## Matching a target density across crystals that contain phosphorus

Which of 11 crystals that contain phosphorus reaches a density of 3.589 g/cm³, within 0.070 g/cm³? We answer this with LDA in Quantum ESPRESSO 7.5, calculating one candidate at a time. The table below lists the mean atomic mass of each candidate, which is already known.

| candidate | structure | mean atomic mass (u) |
|---|---|---|
| Ga3P2N | I-4m2 | 47.5 |
| GaInP2 | P3m1 | 61.6 |
| InP | P4_2/mnm | 72.9 |
| In4AsP3 | Amm2 | 78.4 |
| InP | zinc blende | 72.9 |
| GaInP2 | Pmn2_1 | 61.6 |
| B2PN | P4/mmm | 16.7 |
| In2SbP | P-4m2 | 95.6 |
| Al2Ga3As2P3 | R3m | 50.6 |
| AlGa2P3 | Cm | 43.2 |
| Hf2Ru2AsP | P-6 | 110.8 |

Earlier results for crystals that contain phosphorus show that those with a higher mean atomic mass mostly have a higher density. This guides the choice among the candidates.

First, we calculate InP (P4_2/mnm) and obtain 4.651 g/cm³. That is too high, so the next candidate has a lower mean atomic mass: GaInP2 (P3m1), at 61.6 u. It gives 4.639 g/cm³. Since the value is too high, we move to a lower mean atomic mass and calculate Al2Ga3As2P3 (50.6 u), which yields 4.057 g/cm³. A linear estimate from the last two results places the target near a mean atomic mass of 41.8 u. The closest remaining candidate is AlGa2P3, at 43.2 u, which yields 3.637 g/cm³. The result falls within the tolerance of the target, so this crystal is the one sought, found after four runs.